The task is to determine the biaxial strain in the (001) plane that brings the density of Ba2TaRuO6 (P4/mmm) to 7.869 g/cm³ ± 0.020 g/cm³, by calculations with PET-OMat-S in UPET. Calculations are available only at 0, +1, +2 and +3 %.

At +1 %, the starting point, the result is 7.759 g/cm³.
The current result is too low, and stretching a crystal usually lowers its density. This points to 0 % as the next setting. The run there gives 7.872 g/cm³.
With the target at 7.869 g/cm³, the result falls within the tolerance. The search therefore stops.
For exactly 7.869 g/cm³, interpolation between the runs suggests a setting of about +0.03 %.